There are 10 crystals of space group P4/mmm that contain hydrogen to choose from, and the goal is an elastic constant C44 of 24 GPa within 2 GPa. Candidates are calculated in turn with PET-MAD-S 1.6 in UPET 0.3.1.

Earlier calculations give the formation energy for every candidate, listed below.

```
candidate  formation energy (eV/atom)
K2SnPbH6                         0.11
BaSrLi2H6                       -0.60
Sr2PH                           -0.98
LiCuH2                          -0.13
Sr2AsH                          -1.03
LaH2F                           -1.63
GaH2F                           -0.76
Rb4HCl3                         -1.73
ScH2F                           -1.53
BaSrH4                          -0.62
```

Earlier results for crystals of space group P4/mmm that contain hydrogen show that those with a higher formation energy mostly have a higher elastic constant C44. That guides the choice of the next candidate.

For LaH2F, the first candidate, the result is 3 GPa. Since the value falls short, a candidate with a higher formation energy comes next. That is Sr2PH (-0.98 eV/atom), which gives 16 GPa. Linearly, the last two results point to a formation energy near -0.58 eV/atom. The next candidate is BaSrLi2H6, whose formation energy of -0.60 eV/atom is nearest, and it gives 49 GPa. A straight line through the last two results puts the target at a formation energy of about -0.89 eV/atom. Of the remaining candidates, GaH2F comes closest with -0.76 eV/atom, and it gives 29 GPa. After four runs, the search ends without a match. Going by the results so far and the rule that guided the search, the crystal we want should have a formation energy between -0.98 eV/atom and -0.76 eV/atom, but none of the untried candidates falls in that window. The closest result was that of GaH2F, at 29 GPa.